### Matching a wanted ionisation energy within films with (11-20) faces

Here 14 films with (11-20) faces are checked one at a time for an ionisation energy of 5.46 eV, to within 0.04 eV, using PW91 in VASP. Relaxation of the structures was done separately, with PBEsol.

We have the band gap for all candidates from earlier calculations. They are listed here.

```
candidate          crystal structure             film  band gap (eV)
SnPbTeS(11-20)                   R3m            4.3 Å          1.208
Pb3TeSeS(11-20)                 P3m1           10.9 Å          0.626
GaInSbAs(11-20)                  R3m            8.6 Å          0.786
ZnCdSeS(11-20)                   R3m            8.1 Å          1.834
CaIn2P2(11-20)              P6_3/mmc            8.0 Å          0.361
MgZnTe2(11-20)                   R3m           11.0 Å          1.978
Al2AsP(11-20)                    R3m            9.9 Å          0.861
Si(11-20)                   P6_3/mmc  9.6 Å, H-capped          1.346
AlAgO2(11-20)               P6_3/mmc            7.2 Å          1.554
SnPb4TeSe4(11-20)                R3m            6.5 Å          0.433
Si3Ge(11-20)                     R3m  5.8 Å, H-capped          1.494
HgZnTe2(11-20)                   R3m            8.9 Å          1.129
GaInSb2(11-20)                  P3m1            8.9 Å          0.929
AgInTe2(11-20)                   R3m            4.6 Å          1.602
```

We can use a trend seen before in films with (11-20) faces: a larger band gap mostly comes with a higher ionisation energy. It points to the next candidate.

For AlAgO2(11-20), the first candidate, the calculation gives 5.24 eV. Since the result is too low, we turn to AgInTe2(11-20), which has a larger band gap (1.602 eV). It gives 5.45 eV. Found it after two runs. The search ends.